# Finding the strain along [0001] under uniaxial stress that gives LiAlO2 (R-3m) the volume per atom we want

To find the strain along [0001] under uniaxial stress at which the volume per atom of LiAlO2 (R-3m) comes to 8.008 Å³ (within 0.005 Å³), I did a series of PBEsol calculations with VASP. Runs are possible at -0.5, 0, +0.5 and +1 % and at no setting in between.

I started at 0 %, which gave 8.046 Å³. With the current value too high, and given that stretching a crystal usually gives it more volume, the sensible next step was -0.5 %. It produced 8.011 Å³. With that, the target of 8.008 Å³ is met within the tolerance, and the search is done.